## Search over biaxial strain in the (0001) plane for a target volume per atom in AlBN2 (R3m)

The search described below seeks the biaxial strain in the (0001) plane at which AlBN2 (R3m) has a volume per atom of 8.133 Å³, within 0.030 Å³, with every run done with MS2 in VASP 6.6.1. Runs are available at -1.5, 0, +1.5 and +3 % and at no other settings, which means the setting in question can only be one of these.

Starting at +3 %, the calculation gives 8.542 Å³.

It is known that stretching a crystal usually gives it more volume. With the current value too high, this pointed the search toward 0 %, and the run there gave 8.118 Å³. This lies within the tolerance, so the search ends here after two runs.